Which of 14 crystals of space group I-4m2 has a Debye temperature of 803.2 K, within 10.0 K? The Debye temperature is calculated with PET-MAD-S 1.6 in UPET, one candidate at a time. For all candidates the mean atomic mass is known beforehand. The table below gives it.

```
candidate    mean atomic mass (u)
MgZn2SeS2                      50
AlB2As3                        46
Ga2CuSbS2                      65
ZrBN2Cl                        33
Al2GaSb2As                     74
Al2GaSbAs2                     66
Al5As2P3                       38
AlB2P3                         24
AlGa2P3                        43
Hg3SeS2                       124
Cd5TeSe4                      101
MgZn4S5                        45
KNaPdH4                        25
MgCd4Te3Se2                   101
```

Earlier data on crystals of space group I-4m2 show a tendency that helps here. Those with a higher mean atomic mass mostly have a lower Debye temperature, and the next candidate is chosen accordingly.

The first candidate is Al2GaSbAs2, with a Debye temperature of 319.6 K. That is too low, so the next candidate has a lower mean atomic mass: AlB2P3, with 24 u. It gives 799.5 K. The search ends with this crystal, after two runs.